Among 13 crystals of space group R3m, the one with a band gap of 2.25 eV, within 0.09 eV, was sought. The band gap was calculated for one candidate at a time with HSEsol in the unnamed plane-wave code. The crystal structures had previously been relaxed with PBEsol. For all candidates, the mean atomic mass is known in advance, as listed below.

```
candidate    mean atomic mass (u)
Al2GaInBN5                  31.94
In8As4P3N                   82.82
Al2GaInBP5                  40.42
Ga8As4P3N                   60.28
AlGa3Bi4                   134.01
Zn3Cd2SeS4                  62.82
GaIn4Sb3As2                104.41
Al4SbAsP2                   45.82
Al2TeC                      48.39
GaInSbAs                    95.31
Al2GaIn2P5                  50.82
Mg4Se3S                     45.77
Al8As4P3N                   38.90
```

Among crystals of space group R3m, a higher mean atomic mass has been found in earlier results to go mostly with a smaller band gap, and the choice of candidates was guided accordingly. The search was begun with AlGa3Bi4, for which 0.00 eV was obtained. A crystal with a lower mean atomic mass was needed after this low value, and In8As4P3N, at 82.82 u, was calculated, giving 0.00 eV. As the value fell short of the target, Al2GaInBN5, whose mean atomic mass is lower at 31.94 u, was calculated next and gave 2.21 eV. The search was accordingly concluded, this crystal being the one that was looked for.